To find a crystal with a formation energy of −1.5778 eV/atom, within 0.1000 eV/atom, candidates from a set of 15 crystals of space group C2/m are calculated one by one. The calculations use SevenNet-l3i5 in SevenNet. Listed below is the mean nearest-neighbour distance for each candidate, known from calculations carried out earlier.

```
candidate     mean nearest-neighbour distance (Å)
Co5Ir                                      2.4876
Hf2NbVN4                                   2.1627
Zn2Al2GaInO8                               1.9733
Ge8Te3Se2S3                                2.6916
Mg2Sn3O5                                   2.0875
Mg2ZnO3                                    2.1276
HfTi3S2O6                                  2.0279
ZrNb2N3                                    2.2040
Sr2NbSnO6                                  2.1633
In2Ni3Bi2                                  2.6785
WMo2                                       2.7387
HfTiO4                                     1.9202
K2AgF4                                     2.3382
Zr2HfTiO8                                  2.0364
Co3Cu2                                     2.4701
```

Among crystals of space group C2/m, earlier results suggest that a larger mean nearest-neighbour distance mostly goes with a higher formation energy. The search uses this to choose the next candidate. For the first candidate, Ge8Te3Se2S3, the calculation gives −0.1390 eV/atom. Too high, so the next choice is Co3Cu2, whose mean nearest-neighbour distance is smaller (2.4701 Å). The result is 0.0964 eV/atom. Against the rule of thumb, the result moved away from the target with Co3Cu2. The mean nearest-neighbour distance does not account for everything, so the search goes on. To bring the result down, the search picks a crystal with a smaller mean nearest-neighbour distance: Mg2Sn3O5 (2.0875 Å). It gives −1.5861 eV/atom. With this result the search is complete. It took three runs in total.